Selecting a crystal by its maximum zone-centre phonon frequency without LO shift from among crystals that contain strontium

We search 10 crystals that contain strontium for one whose maximum zone-centre phonon frequency without LO shift equals 825 cm⁻¹ within 20 cm⁻¹. Each candidate requires a calculation with MACE-MPA-0+D3(BJ), carried out in MACE.

The table below lists the bulk modulus of every candidate, taken from earlier calculations.

```
candidate,structure,bulk modulus (GPa)
BaSr4O5,Immm,86.78
Sr2ZrSnO6,P4/m,146.64
SrCa2S3,P-3m1,58.72
Sr2ZrPbO6,P4/mmm,136.90
Sr2YFeO6,Fm-3m,125.09
SrMnSeO6,P312,102.92
Sr4Sb2O,I4/mmm,44.40
SrHgPBr,Pmm2,31.06
Sr2HfTiO6,Amm2,146.52
Sr2ScNbO6,Fm-3m,151.75
```

Among crystals that contain strontium, a higher bulk modulus has mostly been found together with a higher maximum zone-centre phonon frequency without LO shift in earlier results. The search makes use of this.

We begin with SrMnSeO6, which gives 651 cm⁻¹. The result falls short of the target. The next candidate therefore has a higher bulk modulus: Sr2ZrPbO6 (136.90 GPa), which gives 746 cm⁻¹. This is too low, so a crystal with a higher bulk modulus is chosen next: Sr2ZrSnO6, with a bulk modulus of 146.64 GPa. It gives 724 cm⁻¹. For Sr2ZrSnO6, the value moved away from the target, contrary to the rule of thumb. Evidently the bulk modulus does not decide the outcome alone, and the search goes on. Since the value lies below the target, Sr2ScNbO6 follows, with its higher bulk modulus of 151.75 GPa. It yields 830 cm⁻¹. With this value the target of 825 cm⁻¹ is met within the tolerance, and this crystal is taken as the one sought.